At which biaxial strain in the (001) plane does the volume per atom of Zn3HgTe2Se2 (Pmm2) reach 27.016 Å³, within 0.020 Å³? This section answers the question with Stillinger-Weber calculations in LAMMPS 22 Jul 2025. You may choose only among -1, -0.5, 0, +0.5 and +1 %, since no other settings can be run.

We start at 0 %. This gives 26.778 Å³. At this point the value is too low. It is known that stretching a crystal usually gives it more volume, so the search moves to +0.5 %. The result there is 26.894 Å³. Following a straight line through the last two points, the target should lie near +1.03 %. So the next run is at +1 %, the closest setting, and gives 27.008 Å³. With this result close enough to 27.016 Å³, the search ends after three runs.